### Candidate search for a given volume per atom among crystals of space group Cm

Which of 13 crystals of space group Cm has a volume per atom of 35.0 Å³, within 0.9 Å³? The volume per atom is calculated with SevenNet-l3i5 in SevenNet for one candidate at a time.

Candidates and their known mean atomic mass:

```
candidate	mean atomic mass (u)
MgZnHg3Te5	132.95
AlGaIn2O6	42.23
AlGa2In2As4P	72.67
Mg3ZnSe4	56.77
Cu2GeSe3	72.77
Nb2WCN2	68.28
CrMoN2	43.99
MgZn4O5	36.58
Al3SbAs2	58.76
Si3C	24.07
AlGa2N3	34.74
Cd3Te2Se	111.90
Al3Ga5N8	33.85
```

The choice relies on earlier results for crystals of space group Cm: where the mean atomic mass is higher, the volume per atom is mostly larger.

1. Mg3ZnSe4 is calculated first: 26.2 Å³.
2. That is too low. Next comes a crystal with a higher mean atomic mass: Cu2GeSe3, at 72.77 u. It gives 22.4 Å³.
3. For Cu2GeSe3 the result moved the wrong way. This shows that mean atomic mass alone does not determine the outcome. The search continues. To bring the result up, we choose Cd3Te2Se, whose mean atomic mass of 111.90 u is higher. Its result is 34.3 Å³.

Cd3Te2Se meets the target of 35.0 Å³ with 34.3 Å³, after three runs.